Finding the biaxial strain in the (100) plane for a set volume per atom in Sc2AlInN4 (I-4m2)

Runs with PBEsol in CP2K 2026.2 determine the biaxial strain in the (100) plane at which Sc2AlInN4 (I-4m2) has a volume per atom of 10.95 Å³, within 0.02 Å³. Only the settings -0.8, 0, +0.8 and +1.6 % are available for this search.

Starting at +1.6 %, the calculation gives 11.27 Å³. The value so far is too high. Since stretching a crystal usually gives it more volume, the search moves to 0 %, which gives 11.06 Å³. By a linear estimate from the last two runs, the target lies at about -0.84 %. At the nearest setting, -0.8 %, the result is 10.95 Å³. This meets the target of 10.95 Å³ within the tolerance, so no further run follows.